I looked for the pressure at which Y2GaIn2As (Amm2) has a lattice parameter c of 10.438 Å, allowing 0.006 Å either way, and used PBE in GPAW for every run. The settings are limited to 0, 0.5, 1 and 1.5 GPa, so any run has to use one of them.

The search began at 0 GPa, with a result of 10.484 Å.

The value so far is too high. Since pressure usually shortens the lattice parameters, I moved to 0.5 GPa, which gave 10.441 Å. Since this lies within the tolerance, no further runs were needed. The search took two runs in total.